### A target minimum direct gap among crystals of three elements

To find which of 16 crystals of three elements reaches a minimum direct gap of 3.570 eV within 0.200 eV, the candidates are calculated one by one with HSE06 in the unnamed plane-wave code. Relaxed structures were taken from a prior step with PBEsol.

Each candidate's mean atomic mass is known in advance, as the following table shows.

| candidate | mean atomic mass (u) |
|---|---|
| BaTiO3 (cubic perovskite) | 47 |
| Al2GaSb3 (P3m1) | 81 |
| WSiO5 (Pm) | 42 |
| YCu3Se3 (R-3) | 74 |
| Sn3PbO8 (Cmmm) | 58 |
| AlGaO3 (R-3) | 29 |
| ScGaO3 (R3c) | 33 |
| LuHO2 (Pa-3) | 52 |
| Al2Ga3As5 (R3m) | 64 |
| GaIn4P5 (R3m) | 68 |
| La4Y2O9 (R3) | 58 |
| Mg3CdO4 (Pm) | 31 |
| Mg2ZnO3 (P-3m1) | 27 |
| NaSbSe2 (R-3m) | 76 |
| InBN2 (R3m) | 38 |
| Ce3HfO8 (P4/mmm) | 61 |

As earlier results for crystals of three elements show, those with a higher mean atomic mass tend to have a smaller minimum direct gap, which serves as a guide in choosing candidates. The first candidate is La4Y2O9, with a minimum direct gap of 5.616 eV. To bring the value down, the next candidate is YCu3Se3, whose mean atomic mass is higher at 74 u. The result is 2.191 eV. From a straight line through the last two points, a mean atomic mass of about 68 u should meet the target. The nearest candidate left is GaIn4P5, at 68 u, giving 1.345 eV. Against the rule of thumb, GaIn4P5 lands further from the target, which shows that mean atomic mass alone does not decide the outcome. The search goes on. To bring the value up, the next candidate is Ce3HfO8, whose mean atomic mass is lower at 61 u. The result is 3.652 eV. The tolerance is satisfied, which identifies this crystal as the one the search was looking for.